At which share of Sn replaced by Si does the net spin moment per atom of YMn6Ge2Sn4 (P6/mmm) come to 0.916 μB, within 0.006 μB? To answer this, PBEsol calculations are run in GPAW at several settings. The crystal structures used here were relaxed beforehand with PBE. Calculations are possible at 0, 25, 50, 75 and 100 %. Settings in between these values are not covered.

The first run, at 75 %, gives 0.856 μB. This is below the target, and a single run does not show which way to move, so a second run is made at 50 %. It gives 0.888 μB.

From the last two runs, a linear estimate puts the target at about 28 %. The run is made at 25 %, the nearest available setting, and gives 0.917 μB. This result is within the tolerance, so the search ends here.

All of the runs from the steps above are collected here in the order they were carried out.

| share replaced (%) | net moment per atom (μB) |
|---|---|
| 75 | 0.856 |
| 50 | 0.888 |
| 25 | 0.917 |